I wanted one of 11 films that contain tellurium with an electron affinity of 3.327 eV, within 0.040 eV. The candidates were calculated one by one with PBE in GPAW.

For each candidate, the band gap is already available from earlier calculations:

```
candidate         crystal structure                    film  band gap (eV)
KNaTe(001)                     Pnma                   9.4 Å           1.80
ZnCdTeSe(11-20)                P3m1                   6.5 Å           1.77
Cd2HgTe3(100)                 I-4m2                   4.7 Å           1.54
Sb4Te3Se3(110)                 C2/m                   7.0 Å           0.85
Ge5Te3SeS(010)                   Cm                   8.2 Å           0.85
Zn4TeSeS2(010)                   Cm                   4.0 Å           2.59
Mg4Te3Se(010)                    Cm                   9.0 Å           2.56
Al4TeSeC2(11-20)                  –  7 Å, Se at the surface           0.95
Ge2TeS(010)                      Cm                  12.1 Å           0.93
TeO3(100)                      Pnma                   7.9 Å           0.66
Cd3Te2Se(11-20)                P3m1                   6.9 Å           1.41
```

Earlier results for films that contain tellurium show that a larger band gap mostly goes with a smaller electron affinity, so that's a useful guide for picking the next candidate.

I started with TeO3(100), which gives 8.224 eV. That's above the target. Next is Zn4TeSeS2(010), whose band gap is larger at 2.59 eV, and it gives 3.256 eV. The linear estimate from the last two results is a band gap of about 2.56 eV. Mg4Te3Se(010) comes closest among those left, with 2.56 eV, and gives 3.351 eV. This crystal fits 3.327 eV, which means the search is over after three runs.